The biaxial strain in the (111) plane at which KNbH3 (cubic perovskite) reaches a given in-plane stress

This part of the data set asks at which biaxial strain in the (111) plane the in-plane stress of KNbH3 (cubic perovskite) reaches 1.29 GPa, within 0.30 GPa. The answer comes from calculations with PBE in Quantum ESPRESSO 7.5. Within this data set, results can only be looked up at -2, -1, +1 and +2 %.

A first run is made at -1 %. It gives -1.41 GPa. So far the value is too low. It is known that more stretching needs more tensile stress. This points to +1 % as the next setting, and the run there gives 1.32 GPa. The result is within the tolerance, so the search stops here.